The share of Zn replaced by Mg is sought at which Zn2TeSe (I-42d) has a refractive index of 2.349 within 0.030. Each run is a PBEsol calculation in the unnamed plane-wave code. Runs can be performed at 25, 50, 75 and 100 % and at no other setting.

At 100 %, the first result is 2.296. The first run sat at one end of the settings and fell short of the target. Only one side is left to search, so 50 % comes next, with 2.570.

The results at 50 % and 100 % bracket the target. A run at 75 %, between them, gives 2.430. The search ends without a match. Settings 75 % and 100 % are neighbours whose results bracket 2.349, yet both fall outside the tolerance. Closest is 100 %, at 2.296, and a straight line between the two results meets the target near 90 %.

All runs described above, in order of execution:

| share replaced (%) | long-wavelength refractive index |
|---|---|
| 100 | 2.296 |
| 50 | 2.570 |
| 75 | 2.430 |